We determine the share of Se replaced by S at which the volume per atom of SnSe2 (I-42d) reaches 32.5 Å³ within 0.2 Å³, using r2SCAN calculations in the unnamed plane-wave code. Calculations are available only at the following settings: 0, 25, 50, 75 and 100 %.

An initial run at 50 % gives 30.8 Å³. Since the value is too low and its dependence on the setting is unknown, a second point at 0 % is calculated: 32.5 Å³. As this is within tolerance of the target value, no further runs are needed.